**Which of the crystals of 5 elements has the wanted band gap**

The target was a band gap of 2.5 eV, within 0.1 eV. The candidates were 11 crystals of 5 elements. I calculated one at a time, with PBEsol in CP2K 2026.2.

Below is what earlier calculations give for the mean nearest-neighbour distance of each candidate.

| candidate | structure | mean nearest-neighbour distance (Å) |
|---|---|---|
| ZnCd3TeSe2S | Cm | 2.510 |
| Sc2AlGaS5O | Cm | 2.249 |
| ZrSiGeSnO8 | P1 | 1.745 |
| CsPTeH2O3 | Cm | 1.605 |
| K2Li2HfTiN4 | I-42m | 2.158 |
| SnPbSb2Cl2O4 | Amm2 | 2.430 |
| Cr3Ag2TeSeS5 | P3 | 2.364 |
| CaZrTiPbO6 | F-43m | 2.140 |
| Al4NiCuRhRu | Pmm2 | 2.535 |
| Ba2SrCdSiGe4 | Cm | 2.846 |
| Li6Zn2Pt6GeSn | Fmm2 | 2.608 |

Earlier results for crystals of 5 elements show that those with a larger mean nearest-neighbour distance mostly have a smaller band gap. I used that to pick the next candidate.

I started with Al4NiCuRhRu, which gave 0.0 eV. The result was below the target. So I went to a smaller mean nearest-neighbour distance and chose ZrSiGeSnO8 (1.745 Å). That gave 3.1 eV. The value was too high, so the next candidate needed a larger mean nearest-neighbour distance. CaZrTiPbO6 has 2.140 Å. Its result was 2.4 eV. That matches 2.5 eV within the tolerance. This is the one. It took three runs.